Which of 10 crystals that contain scandium has an effective electron mass of 0.62 mₑ, within 0.07 mₑ? We calculate the effective electron mass one candidate at a time with r2SCAN in VASP 6.6.1. The crystal structures used here are relaxed beforehand with PBEsol.

We start from the band gap of each candidate, which earlier calculations provide. These values appear in the table below.

| candidate | structure | band gap (eV) |
|---|---|---|
| ScAlO3 | C2/m | 4.85 |
| ScAlInN3 | P2_1 | 2.91 |
| ScAl5N6 | P3m1 | 3.45 |
| ScAl2InN4 | Cm | 2.56 |
| ScTaO4 | Cmc2_1 | 3.90 |
| Sc2BiBrO4 | P4/mmm | 2.55 |
| ScAlO3 | R32 | 5.02 |
| Sc2GaInO6 | Cm | 3.40 |
| ScCuF4 | R-3m | 1.08 |
| Sc5InN6 | P2/m | 0.90 |

We choose candidates using a trend from earlier results for crystals that contain scandium: where the band gap is larger, the effective electron mass is mostly larger.

Our first calculation, for ScAlO3 (R32), yields 1.94 mₑ. We need a lower result, so we take Sc2BiBrO4, with a smaller band gap of 2.55 eV. The calculation gives 0.85 mₑ. This is too high, so we move to a crystal with a smaller band gap: ScCuF4, with 1.08 eV. It gives 0.60 mₑ. This is the crystal we look for, and no further candidates are needed.